The target is a band gap of 1.68 eV ± 0.01 eV for GaN (zinc blende). The strain along [111] under uniaxial stress is varied and each setting is evaluated with LDA in CP2K. Calculations are available only at the following settings: 0, +0.75, +1.5 and +2.25 %.

The first run, at +1.5 %, gives 1.70 eV. The result is above the target. A single run does not indicate the direction, so +2.25 % is tested next, giving 1.64 eV. The target of 1.68 eV falls between the results of the adjacent settings +1.5 % and +2.25 %, and neither result lies within the tolerance, so no setting qualifies. The best available is +1.5 %, giving 1.70 eV. Interpolating linearly gives an estimate of about +1.75 %.